Finding a crystal with a given transverse speed of sound among crystals of space group Pm-3m that contain sulfur

Which of 12 crystals of space group Pm-3m that contain sulfur has a transverse speed of sound of 3.1 km/s, within 0.1 km/s? We calculated the transverse speed of sound one candidate at a time with PET-OMAD-S in UPET.

The table gives the known mean atomic mass of every candidate.

| candidate | mean atomic mass (u) |
|---|---|
| Na8Se3S | 37.74 |
| K8SeS3 | 40.66 |
| Ba3SrS4 | 78.48 |
| Sc4Se3S | 56.10 |
| La3YS4 | 79.23 |
| K8Se3S | 48.48 |
| Li8TeS3 | 23.28 |
| Sr3PbS4 | 74.79 |
| Pb4TeS3 | 131.57 |
| Na8SO3 | 22.00 |
| La4SeS3 | 91.35 |
| Li8Se3S | 27.04 |

The choice is guided by earlier results for crystals of space group Pm-3m that contain sulfur, in which a higher mean atomic mass mostly came with a lower transverse speed of sound.

For Ba3SrS4, the first candidate, the transverse speed of sound is 2.5 km/s. This is too low, so we turned to a crystal with a lower mean atomic mass: K8SeS3, whose mean atomic mass is 40.66 u, gives 2.2 km/s. With K8SeS3 the value moved the wrong way, so the mean atomic mass is not the only factor at work, and we carried on with the remaining candidates. Since the result is too low, we chose Na8SO3, whose mean atomic mass is lower at 22.00 u, and obtained 3.3 km/s. The last two results, taken on a straight line, call for a mean atomic mass near 25.39 u, and the best match remaining, Li8Se3S with 27.04 u, gives 3.1 km/s. The result falls within the tolerance, so this is the crystal the search was looking for.